Among 12 crystals that contain silicon, I searched for one with a transverse speed of sound of 4.918 km/s, within 0.100 km/s. The calculations used PBE in GPAW 26.7.0, one candidate per run. The volume per atom of every candidate is already known from earlier calculations. I have listed them below.

```json
[
  {"candidate": "Mg6SiGeSn (Imm2)", "volume per atom (Å³)": 23.2},
  {"candidate": "SiGeO4 (I-4m2)", "volume per atom (Å³)": 9.9},
  {"candidate": "Si2Te3S (C2)", "volume per atom (Å³)": 32.3},
  {"candidate": "ZrHfSi2 (P4/mmm)", "volume per atom (Å³)": 19.4},
  {"candidate": "Mg8SiSn3 (Pm-3m)", "volume per atom (Å³)": 25.0},
  {"candidate": "Si6GeSn (P-42m)", "volume per atom (Å³)": 22.6},
  {"candidate": "Ca2Si (antifluorite)", "volume per atom (Å³)": 30.7},
  {"candidate": "TaNbSi2 (P4/mmm)", "volume per atom (Å³)": 17.1},
  {"candidate": "SiGe3C4 (P-43m)", "volume per atom (Å³)": 11.8},
  {"candidate": "FeSi2 (P4/mmm)", "volume per atom (Å³)": 12.6},
  {"candidate": "MgSiO3 (R3c)", "volume per atom (Å³)": 8.7},
  {"candidate": "Mg8Si3Sn (Pm-3m)", "volume per atom (Å³)": 22.6}
]
```

Earlier results tell us something about crystals that contain silicon. When the volume per atom is larger, the transverse speed of sound is mostly lower. I relied on that. The search began with ZrHfSi2. That gives 2.572 km/s. That is too low. So the next candidate has a smaller volume per atom: MgSiO3, at 8.7 Å³. It gives 5.971 km/s. A straight line through the last two results puts the target at a volume per atom of about 12.0 Å³. SiGe3C4 comes nearest among those left, at 11.8 Å³. It gives 5.467 km/s. The linear estimate from the last two results points to a volume per atom near 15.2 Å³. The closest remaining candidate is TaNbSi2, with 17.1 Å³. Its result is 2.834 km/s. A straight line through the last two points suggests a volume per atom of about 12.9 Å³. So I took FeSi2, at 12.6 Å³, the closest remaining match. That gives 4.973 km/s. That matches the target of 4.918 km/s. The search ends with this crystal, after five runs.